Using GPAW 26.7.0 with PBE0@PBE, we determine the thickness of a film with (010) faces at which the electron affinity of MgGeN2 (Pna2_1) comes to 2.52 eV, allowing a tolerance of 0.01 eV. Prior to these calculations, the structures were relaxed with PBEsol. Runs are limited to 6.6, 10, 13.3 and 16.6 Å, and no intermediate settings are available.

Starting at 13.3 Å, we obtain 2.55 eV. This is too high, and a single run does not show which way to go, so a second run is made at 16.6 Å. It gives 2.52 eV. The deviation from the target is now within the tolerance. In all, two runs were made.